**Finding the pressure that gives Pd (fcc) its target lattice parameter a**

We want the pressure at which the lattice parameter a of Pd (fcc) comes to 3.786 Å, give or take 0.005 Å. Calculations with MEAM in LAMMPS 22 Jul 2025 should tell us. For this study, runs are limited to 0, 5, 10 and 20 GPa, with nothing in between.

At 0 GPa, the first result is 3.889 Å. So far the result is too high. We know that pressure usually shortens the lattice parameters, so that points to 5 GPa as the next setting. It gives 3.858 Å. From the last two runs, a linear estimate lands at about 16.6 GPa. The closest setting we can use is 20 GPa. Result: 3.786 Å. That result is within the tolerance, which wraps up the search after three runs.

To keep things easy to follow, all runs so far are collected below in the order they were done.

| pressure (GPa) | a (Å) |
|---|---|
| 0 | 3.889 |
| 5 | 3.858 |
| 20 | 3.786 |